**Adjustment of strain along [11-20] under uniaxial stress to reach a chosen uniaxial stress for ZnTe (wurtzite)**

The aim is to find the strain along [11-20] under uniaxial stress that brings the uniaxial stress of ZnTe (wurtzite) to 1.3 GPa within 0.1 GPa, using PBEsol calculations performed in GPAW 26.7.0. The available runs are restricted to the settings -2, -1, +1 and +2 %.

The first run, at +1 %, gives 0.6 GPa. The last value was too low. Because more stretching needs more tensile stress, the search continued at +2 %, where the value is 1.3 GPa. This lies within the tolerance, and the search is complete after two runs.